### Identification of a crystal with a specified Debye temperature among crystals that contain silicon

Among 8 crystals that contain silicon, a crystal with a Debye temperature of 898.5 K ± 30.0 K is sought. Candidates are calculated one after another using DFTB+ 25.1 at the non-SCC DFTB level.

The following values of volume per atom were taken from earlier calculations on the candidates.

| candidate | structure | volume per atom (Å³) |
|---|---|---|
| SiO2 | P3_121 | 12.29 |
| SiC | P6_3mc | 10.54 |
| SiC | zinc blende | 10.53 |
| SiO2 | P3_221 | 12.29 |
| Si3N4 | I-43d | 9.51 |
| SiC | wurtzite | 10.56 |
| SiO2 | rutile | 7.48 |
| Si3N4 | P6_3/m | 10.46 |

Among crystals that contain silicon, a larger volume per atom has mostly been found together with a lower Debye temperature in earlier results, and the search is guided accordingly.

1. Starting with SiO2 (rutile), a value of 1309.3 K was obtained.
2. As the last result is too high, Si3N4 (P6_3/m), with a larger volume per atom (10.46 Å³), was calculated next and gave 884.5 K.

The value falls within the tolerance, so the search was stopped at this crystal.